We search 14 crystals that contain molybdenum for a density of states near the Fermi level of 0.579 states/eV per atom, within 0.050 states/eV per atom. Candidates are calculated one by one with LDA in VASP. The structures were relaxed beforehand with PBEsol. As a guide, here is the known mean atomic mass of every candidate.

```
candidate           mean atomic mass (u)
Sr2NiMoSe6 (Fm-3m)                 80.37
Zr3MoN4 (Cmmm)                     53.21
ZrTiMoN3 (P3m1)                    46.18
CoMo3 (Pm-3n)                      86.70
WMo (Imma)                        139.90
MoSiO5 (Amm2)                      29.15
Hf3MoN4 (Cmmm)                     85.93
BaMoS3 (P6_3/mmc)                  65.89
WMoSi3Ge (Amm2)                    72.78
CuMo (P4/mmm)                      79.75
RuMo (WC type)                     98.51
Ti3MoN4 (Cmmm)                     36.95
WMo (Cmmm)                        139.90
Co3Mo3SiGe2 (P-6)                  70.89
```

Earlier results for crystals that contain molybdenum link the two properties: a higher mean atomic mass usually means a higher density of states near the Fermi level. We use this to choose. The first candidate is BaMoS3. Its density of states near the Fermi level comes out as 0.507 states/eV per atom. That is too low. So we take a crystal with a higher mean atomic mass: WMoSi3Ge, at 72.78 u. It gives 0.105 states/eV per atom. The rule of thumb failed for WMoSi3Ge. Its result is further from the target, so mean atomic mass is not the whole story. The search continues. Since the value is too low, the next candidate has a higher mean atomic mass. That is WMo (Imma), with 139.90 u. Its result is 0.534 states/eV per atom. This crystal fits. No further candidate is needed.